Using VASP and revTPSS, the ionisation energy of 9 films that contain silicon is calculated one candidate at a time until a value of 4.646 eV within 0.100 eV is found. The calculations were performed on structures relaxed in advance with PBE.

Values of band gap from earlier calculations are available for all candidates. They are given below.

<table>
<tr><th>candidate</th><th>crystal structure</th><th>film</th><th>band gap (eV)</th></tr>
<tr><td>Si3Ge(001)</td><td>Cmcm</td><td>7.8 Å, H-capped</td><td>1.229</td></tr>
<tr><td>TiPtSi(110)</td><td>half-Heusler</td><td>10.4 Å</td><td>0.176</td></tr>
<tr><td>Si3Sn(10-10)</td><td>P-3m1</td><td>7.0 Å, H-capped</td><td>0.576</td></tr>
<tr><td>Si5Se2O8(0001)</td><td>–</td><td>9 Å, Se at the surface</td><td>2.638</td></tr>
<tr><td>TiSiO4(100)</td><td>Cmmm</td><td>9.5 Å</td><td>0.755</td></tr>
<tr><td>Si5Ge(11-20)</td><td>P3m1</td><td>7.8 Å, H-capped</td><td>1.226</td></tr>
<tr><td>SiGe(110)</td><td>zinc blende</td><td>9.9 Å, H-capped</td><td>1.083</td></tr>
<tr><td>Si5Sn(11-20)</td><td>P3m1</td><td>8.0 Å, H-capped</td><td>1.190</td></tr>
<tr><td>SiO2(0001)</td><td>–</td><td>9 Å, O at the surface</td><td>3.848</td></tr>
</table>

For films that contain silicon, earlier results indicate that the ionisation energy is mostly higher where the band gap is larger. Candidates are chosen accordingly. The first candidate is Si3Ge(001), with a calculated ionisation energy of 4.766 eV. A smaller band gap is sought because the last value is too high. The candidate Si5Sn(11-20) (1.190 eV) is taken and gives 4.777 eV. The result for Si5Sn(11-20) moved away from the target, against the rule of thumb, so the band gap is not all that counts. The search is continued. As the last value lies above the target, SiGe(110), with a smaller band gap of 1.083 eV, follows. It yields 4.613 eV. The crystal sought is thereby found, and no further candidates are examined.